This search looks for the share of Ga replaced by Al at which the static permittivity of Ga2O3 (C2/m) equals 10.2 within 0.2. Each run is a PBEsol calculation in VASP 6.6.1. The available settings are 0, 25, 50, 75 and 100 %. I cannot run the calculation at any other value.

Starting at 0 %, I get 11.8. Because the first run, at the end of the range, gave a value that was too high, I could only move in one direction. I chose 25 % and obtained 11.0. A linear estimate from the last two runs puts the target near 50 %, so I run at 50 %, the closest setting available. It gives 10.1. The search is complete after three runs, as the result falls within the tolerance.

The following table gives the complete sequence of runs, in the order I ran them.

```
share replaced (%),static relative permittivity
0,11.8
25,11.0
50,10.1
```